Take MoTeS (R3m). We change its biaxial strain in the (0001) plane until the band gap is 0.317 eV, within 0.030 eV. The calculations are vdW-DF-cx, done in SIESTA. The catch is that runs exist for -1.2, 0, +1.2 and +2.4 % and for nothing in between.

At 0 %, the first run gives 0.419 eV. The result is too high. We need a second point to see the trend. At +1.2 % we get 0.386 eV.

We moved toward the target but stopped short. The next run is at +2.4 %, further on. That gives 0.247 eV. So no available setting meets the target of 0.317 eV. The neighbours +1.2 % and +2.4 % bracket it. Both results miss the tolerance. The nearer one is +1.2 %, giving 0.386 eV. A linear estimate puts the target at about +1.8 %.